### In search of the right strain along [1-100] under uniaxial stress: the mean nearest-neighbour distance of GaS (R-3m)

My question here is simple: what strain along [1-100] under uniaxial stress brings the mean nearest-neighbour distance of GaS (R-3m) to 2.3108 Å, give or take 0.0010 Å? To find out, I ran PET-MAD-S 1.6+D3(BJ) calculations in UPET. I could only run the calculations at -3, -2, -1 and 0 %, so the answer has to come from those settings.

The first calculation, at 0 %, comes out at 2.3274 Å.

So far the value was too high. It is well established that stretching a crystal usually moves its atoms apart, so the next setting to try was -2 %, and it gave 2.3104 Å. This falls within the tolerance, and I stopped there.